At which pressure does the lattice parameter b of KLaAs (Imm2) reach 4.8538 Å, within 0.0200 Å? We answer this with r2SCAN calculations in VASP 6.6.1. Only the settings 0, 2, 4 and 6 GPa are admissible for the calculations.

The first run, at 0 GPa, gives 5.0144 Å.

The value obtained so far is too high. It is known that pressure usually shortens the lattice parameters, so the search moves to 2 GPa and obtains 4.8604 Å.

This value falls inside the tolerance, which concludes the search.